Finding the pressure that gives InAs (zinc blende) the wanted change in volume per atom

Question: which pressure brings the change in volume per atom of InAs (zinc blende) to -6.1 %, within 0.2 %? We use GFN1-xTB calculations in tblite to find out. You can run the calculation at 1, 2, 3 and 4 GPa, but at no other setting.

Run 1 is at 1 GPa. We get -1.8 %. The first setting was at the edge of the range. Its result is too high. The remaining settings all lie on one side of it. Next comes 2 GPa, which gives -3.4 %.

A straight line through the last two runs reaches the target at about 3.7 GPa. The nearest available setting is 4 GPa. It gives -6.2 %. We are close enough to -6.1 % now, so we stop. In total we made three runs.